This section looks for the pressure that brings the lattice parameter c of PbSb2O6 (P-31m) to 5.25 Å within 0.02 Å. Each run is a PET-OMat-S calculation in UPET 0.3.1. Runs can only be done at the following settings: 0, 3, 6 and 12 GPa.

Our starting point is 0 GPa, with a result of 5.48 Å. It helps to remember that pressure usually shortens the lattice parameters. Our value is too high, so 6 GPa is the next setting on the right side, and it gives 5.24 Å. The result lies within the tolerance, which completes the search. For the record, interpolation between runs gives about 5.75 GPa for exactly 5.25 Å.